Target: a band gap of 5.035 eV for Si3N4 (P31c), within 0.020 eV. Parameter: biaxial strain in the (0001) plane. Method: PBE in SIESTA. The crystal structures had been relaxed with PBEsol before these calculations. Permitted settings for the runs: -2.4, -1.6, -0.8 and 0 %.

The search starts at 0 %, with a result of 4.609 eV. The first run used a setting at one end of the range, and its result was too low. Only settings on one side of it remain, so -0.8 % is run next. It gives 4.762 eV. The linear estimate is -2.23 %. The next run is therefore at -2.4 %, and it gives 5.045 eV. Result: -2.4 %, with 5.045 eV. The target of 5.035 eV is met after three runs.